# Which thickness of a film with (100) faces gives Ga3Ir (P4_2/mnm) the wanted density of states near the Fermi level

I looked for the thickness of a film with (100) faces at which the density of states near the Fermi level of Ga3Ir (P4_2/mnm) comes to 0.327 states/eV per atom, within 0.007 states/eV per atom, using PBEsol in VASP. Runs are possible only at 6.5, 9.7, 13 and 16.2 Å.

Run one, at 9.7 Å: 0.410 states/eV per atom. The value is too high. With only one run the direction is unknown, so I tried 13 Å, which gives 0.386 states/eV per atom. Since the last step helped but not enough, the next setting is 16.2 Å, which gives 0.328 states/eV per atom. This meets the target of 0.327 states/eV per atom within the tolerance, and the search stops after three runs.